To find a crystal among 12 crystals that contain zinc whose Young's modulus equals 81 GPa within 6 GPa, we calculated the Young's modulus candidate by candidate using r2SCAN+D3(BJ) in the unnamed code. The candidates and their mean nearest-neighbour distance, taken from earlier calculations, are summarised in the following table.

```
candidate      structure  mean nearest-neighbour distance (Å)
Zn3CdS4            P-43m                                2.357
Sc2ZnO4           spinel                                2.038
MgZnH4O4            C2/m                                1.186
Zn3Hg3TeSe3S2       P31m                                2.465
Zn3TeS2            I-4m2                                2.393
BaSrZn2S2O2         Amm2                                2.251
Zn2Hg2TeSe2S         R3m                                2.491
ZnS               P6_222                                2.361
Sc3Zn2GaO8          R-3m                                2.013
ZnHgTeSe             R3m                                2.542
Zn3CdSe4           P-43m                                2.473
ZnCdCl4             C2/m                                2.497
```

Among crystals that contain zinc, earlier results indicate that a larger mean nearest-neighbour distance is mostly accompanied by a lower Young's modulus. This relation was used to select the next candidate.

1. We began with ZnHgTeSe, for which the calculation yields 50 GPa.
2. As the value lies below the target, the search continued with Zn3CdS4, which has a smaller mean nearest-neighbour distance of 2.357 Å and gives 77 GPa.

This candidate is accordingly the crystal in question, which brought the search to an end.